Our question is which of 10 crystals that contain gallium has a band gap equal to 1.441 eV, within a tolerance of 0.060 eV. We answer it by calculating one candidate at a time, with PBE in GPAW 26.7.0. These calculations start from crystal structures that had been relaxed with PBEsol.

We already know the mean atomic mass of all candidates. It is listed below.

```
candidate             mean atomic mass (u)
GaAgHg2O4 (P2/m)                      80.3
AlGa2AsP2 (Cm)                        50.5
Hf3Ti2Ga3 (P6_3/mcm)                 105.0
AlGa4InAs3P3 (P1)                     61.5
AlGa2InP4 (Amm2)                      50.6
Al2Ga2SbAs3 (Fmm2)                    67.5
Ga3AsN2 (I-4m2)                       52.0
GaAlAs2 (R-3m)                        61.6
Ga2SbAs (P-4m2)                       84.0
Al2GaAs2P (Imm2)                      50.8
```

It helps to know a trend seen in earlier results for crystals that contain gallium: a higher mean atomic mass usually comes with a smaller band gap. We rely on this trend when picking candidates.

1. For the first run we choose Al2Ga2SbAs3, and obtain 0.673 eV.
2. The result falls short of the target. Following the rule of thumb, we move to a lower mean atomic mass and calculate AlGa2AsP2, whose mean atomic mass is 50.5 u. The result is 1.485 eV.

Since the value lies within the tolerance, this is the crystal we set out to find. In total the search required two runs.